This entry determines the pressure at which the volume per atom of Ta3NbRu4 (Pmmm) reaches 15.19 Å³, within 0.02 Å³, using PBEsol calculations in Quantum ESPRESSO. Calculations are available only at the following settings: 0, 1.5, 3 and 6 GPa.

A first calculation at 0 GPa returns 15.52 Å³. Given that pressure lowers the volume per atom, and that the present result is too high, the search continues with 1.5 GPa. The value there is 15.43 Å³.

On a straight line through the previous two results the target falls at about 5.5 GPa. Running at 6 GPa, the nearest setting, gives 15.18 Å³. That result meets the target of 15.19 Å³ within the tolerance, so no further runs are needed.

All runs are collected in the following table, in the order carried out.

| pressure (GPa) | volume per atom (Å³) |
|---|---|
| 0 | 15.52 |
| 1.5 | 15.43 |
| 6 | 15.18 |